### Finding a chosen band gap among crystals of space group Pnma

Here we look for a crystal among 15 crystals of space group Pnma with a band gap of 3.953 eV, within 0.200 eV, calculating the band gap with PBE in Quantum ESPRESSO candidate by candidate.

For each candidate, the mean nearest-neighbour distance is known from earlier calculations:

| candidate | mean nearest-neighbour distance (Å) |
|---|---|
| CaF2 | 2.333 |
| CaCO3 | 1.512 |
| TiCu | 2.584 |
| In2O3 | 2.139 |
| CaZrO3 | 2.156 |
| PtSi | 2.436 |
| NiSi | 2.289 |
| PdSi | 2.458 |
| ScGaO3 | 2.002 |
| NbMnP | 2.393 |
| CsPbBr3 | 3.149 |
| CaSeO3 | 1.861 |
| NbPdSi | 2.519 |
| VAs | 2.436 |
| BaCO3 | 1.574 |

Earlier results for crystals of space group Pnma show that those with a larger mean nearest-neighbour distance mostly have a smaller band gap, which helps guide the choice.

The first crystal calculated is BaCO3. Its band gap is 4.368 eV.

Too high. Moving to a larger mean nearest-neighbour distance, the next choice is CaSeO3 (1.861 Å), which yields 4.187 eV.

Drawing a straight line through the two latest results, the target should lie near a mean nearest-neighbour distance of 2.232 Å. The closest remaining candidate is NiSi (2.289 Å), which yields 0.000 eV.

The last two results, joined by a straight line, suggest a mean nearest-neighbour distance of about 1.885 Å. Next is therefore ScGaO3, at 2.002 Å, the nearest remaining candidate, giving 4.034 eV.

This crystal is within the tolerance, and the search is complete.